To find the pressure that gives ZrHfN2 (P4/mmm) a mean nearest-neighbour distance of 2.260 Å (within 0.001 Å), I ran VASP 6.6.1 with PBEsol at several settings. Keep in mind that the settings are limited to 0, 3, 6 and 9 GPa.

First I tried 6 GPa. The result was 2.245 Å.

We are too low at this point. It is known that pressure usually brings the atoms closer together. That points to 0 GPa, which gives 2.260 Å. This lies within the tolerance of the target. The search took two runs.